Search for a target ionisation energy among films that contain selenium

The aim is to find, among 16 films that contain selenium, one with an ionisation energy of 4.074 eV to within 0.060 eV. Candidates are calculated one after another using PBEsol in the unnamed code. Earlier calculations give the mean nearest-neighbour distance of each candidate, as listed below.

| candidate | crystal structure | film | mean nearest-neighbour distance (Å) |
|---|---|---|---|
| Zn2CdHg3Se3S3(10-10) | P31m | 6.2 Å | 2.3824 |
| ZnHgSeS(11-20) | P3m1 | 10.1 Å | 2.4001 |
| Zn2SeS(010) | Cm | 3.9 Å | 2.2746 |
| Ga2HgSe2(010) | C2/m | 9.3 Å | 2.5373 |
| ZnHg3Te2Se2(010) | Cm | 4.4 Å | 2.5373 |
| CdSe(10-10) | wurtzite | 18.6 Å | 2.6031 |
| Cd3SeS2(100) | Imm2 | 10.4 Å | 2.5011 |
| Cd2TeSe(110) | – | 9 Å, Se at the surface | 2.6557 |
| NaLiAl2Se4(010) | C222_1 | 9.6 Å | 2.4741 |
| Pb3Se2S(010) | Immm | 6.0 Å | 2.7546 |
| Mg5Se2S3(010) | Cm | 6.1 Å | 2.4154 |
| MgZn4SeS4(11-20) | R3m | 3.9 Å | 2.2600 |
| Zn4TeSe2S(100) | I-42m | 11.4 Å | 2.3483 |
| Zn3Hg2Se5(100) | Imm2 | 8.2 Å | 2.4392 |
| SnSe(001) | rock salt | 14.9 Å | 2.8402 |
| MgSe(110) | rock salt | 5.8 Å | 2.6668 |

Guided by earlier results for films that contain selenium, in which a larger mean nearest-neighbour distance mostly came with a lower ionisation energy, the search picks its candidates accordingly.

For the first candidate, Zn2SeS(010), the ionisation energy comes out as 5.925 eV. A larger mean nearest-neighbour distance is needed after this high result, and SnSe(001), at 2.8402 Å, is calculated next, giving 4.059 eV. This crystal is therefore the one sought, and the search ends.